# Which of the crystals of space group Cmmm that contain tungsten has the wanted Debye temperature

Using MACE-MPA-0 in MACE, we calculate the Debye temperature of 13 crystals of space group Cmmm that contain tungsten one by one until one reaches 541.91 K, within 10.00 K.

For each candidate, the mean nearest-neighbour distance is already known from previous calculations:

```
candidate  mean nearest-neighbour distance (Å)
TiAl2W                                   2.716
ReW                                      2.694
NbWSi4                                   2.637
TaW3Si8                                  2.622
ZrTiW12                                  2.745
NbW                                      2.794
WMoO6                                    1.925
TiWSi4                                   2.595
TaNbW4                                   2.751
ErWO4                                    2.036
WMo                                      2.734
W3MoSi8                                  2.607
Ir2RuWO8                                 1.998
```

Within crystals of space group Cmmm that contain tungsten, the Debye temperature has mostly been lower where the mean nearest-neighbour distance is larger, according to earlier results. This rule, limited to crystals of space group Cmmm that contain tungsten, steers the choice of candidates.

The first candidate is TiAl2W, with a Debye temperature of 330.69 K. The value is too low. A smaller mean nearest-neighbour distance should help, so Ir2RuWO8 (1.998 Å) is next. Its result is 414.50 K. Since the result lies below the target, we turn to a crystal with a smaller mean nearest-neighbour distance. This is WMoO6, at 1.925 Å, and it gives 566.48 K. The search stops here without a result. Applied to the results so far, the rule used in this search narrows the mean nearest-neighbour distance of the wanted crystal to the interval from 1.925 Å to 1.998 Å. No untried candidate lies in that interval. The closest computed value is 566.48 K, which is that of WMoO6.